# Adjusting the biaxial strain in the (001) plane to reach a set density in Al2Cu (antifluorite)

The biaxial strain in the (001) plane at which the density of Al2Cu (antifluorite) attains 4.244 g/cm³, within 0.007 g/cm³, was located by means of PET-OMAD-S calculations in UPET 0.3.1. Runs are available at -3, -2, -1 and 0 % and at no other settings.

The search started at -1 %, where the value obtained was 4.200 g/cm³. The next setting, -3 %, was selected on physical grounds: the value so far was too low, and stretching a crystal usually lowers its density. This run gave 4.291 g/cm³.

From a linear estimate through the last two runs, the target should be reached at roughly -2.0 %. At -2 %, the closest accessible setting, the value was 4.246 g/cm³. The result is within the tolerance, and no further runs were needed. In total the search took three runs.